**Finding a target Fermi velocity among crystals that contain indium**

Our goal is a Fermi velocity of 3.33 ×10⁵ m/s, within 0.40 ×10⁵ m/s, and the candidates are 12 crystals that contain indium. Each is calculated separately with SCAN using VASP. Before these calculations, the crystal structures had been relaxed with a different method, namely r2SCAN.

Each candidate's mean atomic mass, known beforehand, appears in the table that follows.

| candidate | structure | mean atomic mass (u) |
|---|---|---|
| InAg | R-3m | 111.3 |
| InS | zinc blende | 73.4 |
| GaInSb2 | P4/mmm | 107.0 |
| Cr2In | I4/mmm | 72.9 |
| MgGaIn2 | I-4m2 | 80.9 |
| InFeCo2 | Heusler | 72.1 |
| In2TeS | R-3m | 97.3 |
| InAg2Au | P3m1 | 131.9 |
| In3Cu | Cu3Au type | 102.0 |
| InAg | CsCl type | 111.3 |
| InBSb2 | R3m | 92.3 |
| InAg | C2/m | 111.3 |

For crystals that contain indium, earlier results suggest that the mean atomic mass and the Fermi velocity tend to rise together: a higher mean atomic mass mostly comes with a higher Fermi velocity. This guides the choice of candidates.

1. Our first calculation is for MgGaIn2, and it returns a Fermi velocity of 13.10 ×10⁵ m/s.
2. Because the last value is too high, the next candidate should have a lower mean atomic mass. Cr2In, at 72.9 u, is chosen and yields 3.65 ×10⁵ m/s.

This crystal is therefore the one the search was looking for.